**Selecting a crystal with a set defect formation energy from titanium vacancies**

Goal: a defect formation energy of 2.2 eV, within 0.3 eV, among 13 titanium vacancies. One candidate per run, calculated with PBEsol in the unnamed code. The following outward shifts of the neighbours come from earlier calculations on the candidates.

\begin{tabular}{lrrr}
\hline
candidate & crystal structure & defect & mean outward shift of neighbours (Å) \\
\hline
HfTiGa4 & I-4m2 & Ti vacancy, cell of 23 atoms & -0.053 \\
TiTaCN & R3m & Ti vacancy, cell of 27 atoms & 0.064 \\
BaSrTi2O6 & R3m & Ti vacancy (site 1 of 2), cell of 29 atoms & 0.165 \\
TiAl3O6 & R3 & Ti vacancy, cell of 39 atoms & 0.099 \\
TiNbC2 & P4/mmm & Ti vacancy, cell of 31 atoms & 0.074 \\
Ti2VCN2 & P3m1 & Ti vacancy (next to 6 N), cell of 23 atoms & 0.053 \\
Ti3MoSi4 & Pmmm & Ti vacancy (site 1 of 3), −1.5\% biaxial strain in the (010) plane, cell of 31 atoms & -0.051 \\
ZrTiN & Cmmm & Ti vacancy, cell of 23 atoms & 0.062 \\
Hf2Ti3C2N3 & R3m & Ti vacancy (site 3 of 3), cell of 39 atoms & 0.076 \\
Hf4TiC5 & R-3m & Ti vacancy, cell of 39 atoms & 0.075 \\
Ti3Ga & P6\_3/mmc & Ti vacancy, cell of 23 atoms & -0.038 \\
Ti4Al2WC3 & R3m & Ti vacancy (site 3 of 4), cell of 39 atoms & 0.065 \\
TiAl5Co & P4/mmm & Ti vacancy, cell of 27 atoms & -0.023 \\
\hline
\end{tabular}

Within titanium vacancies, candidates with a larger outward shift of the neighbours have mostly shown a higher defect formation energy in earlier results, which directs the selection. The search starts with the Ti vacancy in Ti3MoSi4, whose defect formation energy comes out as 1.6 eV. To raise the result, the Ti vacancy in Ti3Ga is tried, with a larger outward shift of the neighbours of -0.038 Å. It gives 2.1 eV. The search stops here, since this crystal matches 2.2 eV.